## Search for the thickness of a film with (11-20) faces at which Si2GeC (P3m1) reaches a target mean nearest-neighbour distance

Runs with PBE in Quantum ESPRESSO 7.5 determine at which thickness of a film with (11-20) faces the mean nearest-neighbour distance of Si2GeC (P3m1) comes to 1.993 Å, within 0.004 Å. The available settings are limited to 3.5, 5.2, 7 and 8.7 Å.

The first run, at 7 Å, gives 2.052 Å. Too high. With one run the direction is unknown, so a second run is made at 8.7 Å: 2.068 Å.

The result moved away from the target, so 5.2 Å, on the other side, is next: 2.050 Å. Right direction, too short a step. The next run, at 3.5 Å, gives 1.993 Å. This meets the target within the tolerance. The search ends after four runs.